Target: a maximum atomic spin moment of 3.002 μB, within 0.100 μB, among 10 films that contain palladium. Candidates are run one by one with PBE in Quantum ESPRESSO. Candidates and their density of states near the Fermi level, known from earlier calculations:

```
candidate        crystal structure                     film  DOS within 0.2 eV of the Fermi level (states/eV per atom)
Ni3PdPt(100)                     –   8 Å, Pd at the surface                                                      1.639
Ni3Cu3Pd2(111)                   –   8 Å, Cu at the surface                                                      1.248
Co6Pd(100)                    C2/m                    4.2 Å                                                      1.046
NiPdIr(0001)                     –  13 Å, Pd at the surface                                                      1.467
Ni2Pd(10-10)             CdI2 type                    6.9 Å                                                      1.698
MnCoPd2(110)                  Pmmm                    6.7 Å                                                      1.001
FeCo2Pd(110)                  P4mm                    3.7 Å                                                      1.014
FePd(11-20)                   R-3m                    8.2 Å                                                      0.874
Co2Pd(110)                  I4/mmm                    7.5 Å                                                      1.101
FeCo2Ni2Pd(001)                  –  12 Å, Pd at the surface                                                      1.065
```

Among films that contain palladium, a higher density of states near the Fermi level has mostly gone with a smaller maximum atomic spin moment in earlier results, and the choice follows this.

Calculated first, FeCo2Ni2Pd(001) has a maximum atomic spin moment of 2.759 μB. That is too low, so a crystal with a lower density of states near the Fermi level is next: MnCoPd2(110), at 1.001 states/eV per atom. It gives 3.986 μB. On a straight line through the last two points, the target lies near a density of states near the Fermi level of 1.052 states/eV per atom. Co6Pd(100) (1.046 states/eV per atom) is nearest and yields 1.949 μB. To bring the value up, FeCo2Pd(110) follows, whose density of states near the Fermi level of 1.014 states/eV per atom is lower. Result: 2.952 μB. This crystal is the one looked for, found after four runs.